The search looks among 12 crystals of space group R32 for one with a formation energy of -3.3491 eV/atom, within 0.1000 eV/atom. Each candidate is calculated in turn with PBE in VASP.

The volume per atom of every candidate is known from earlier calculations. It is listed in the following table.

| candidate | volume per atom (Å³) |
|---|---|
| SrZrFe2O6 | 11.77 |
| GdYAl2O6 | 10.47 |
| Sc2ZrPbO6 | 13.20 |
| Mg4Ni3Ge | 15.10 |
| NbRu11 | 14.10 |
| Li5As | 16.17 |
| Ba3Cd3SiGe2 | 31.13 |
| SrSc2NbO6 | 13.16 |
| ZrIn2PbO6 | 14.05 |
| LaSc2AlO6 | 12.64 |
| CaTiRu2O6 | 11.10 |
| LaSc2BO6 | 12.26 |

Among crystals of space group R32, a larger volume per atom mostly goes with a higher formation energy, according to earlier results. The search made use of this. First, SrSc2NbO6 is tried. It gives a formation energy of -2.8944 eV/atom. This is too high. A crystal with a smaller volume per atom is next. This is CaTiRu2O6, with a volume per atom of 11.10 Å³. It gives -1.7235 eV/atom. The result for CaTiRu2O6 goes against the rule of thumb. It lies further from the target. Factors other than the volume per atom matter as well. The search goes on. To bring the value down, the next candidate needed a smaller volume per atom, so I took GdYAl2O6 (10.47 Å³), which gave -3.2907 eV/atom. This is the crystal that was looked for. No further crystals were checked.